The aim is to establish the biaxial strain in the (001) plane for which the volume per atom of GaInSe2 (P4/mmm) lies within 0.1 Å³ of 24.1 Å³. To this end, runs at several settings were made with SCAN in VASP. Only the settings 0, +1.5, +3 and +4.5 % are accessible to calculation.

The first run, at 0 %, gives 23.0 Å³. The value obtained so far is too low. Since stretching a crystal usually gives it more volume, the next run is made at +1.5 %, which gives 23.1 Å³. The last step went in the right direction but not far enough. The next run, at +3 %, gives 23.6 Å³. On a linear estimate from the preceding two runs, the target should be met near +4.5 %. The next run is at +4.5 %, the nearest setting available, and gives 24.0 Å³. This result agrees with the target of 24.1 Å³ within the tolerance, and the search ends after four runs.